Sc3In2N5 (I4/mmm): adjusting biaxial strain in the (001) plane to reach a given volume per atom

The aim is to find the biaxial strain in the (001) plane at which Sc3In2N5 (I4/mmm) has a volume per atom of 11.841 Å³ to within 0.010 Å³, using r2SCAN+D3(BJ) in the unnamed plane-wave code. Calculations can only be run at the following settings: 0, +0.5, +1 and +1.5 %.

We started at +1 %, which gives 11.909 Å³. Because stretching a crystal usually gives it more volume, a result that is too high calls for a move towards 0 %. That run gives 11.760 Å³.

A straight line through the last two runs reaches the target at about +0.54 %. The nearest available setting is +0.5 %, which gives 11.835 Å³. Close enough to 11.841 Å³, so the search is complete.